We want the thickness of a film with (10-11) faces that brings the minimum direct gap of CaMg2Sb2 (P-3m1) to 1.683 eV, to within 0.005 eV. Calculations with HSE06 in VASP are used to find it. The relaxation of the structures was carried out with r2SCAN, before the calculations reported here. In this workflow the setting can take the values 7.1, 10.6, 14.2 and 17.7 Å and nothing in between.

The search begins with a run at 7.1 Å, which gives 1.746 eV. The first run used the setting at one end of the available range, and its result was too high. That leaves only the settings on one side, so the workflow moves on to 14.2 Å, which gives 1.686 eV. Since this is close enough to 1.683 eV, within the tolerance, no further runs are needed. The search took two runs in total.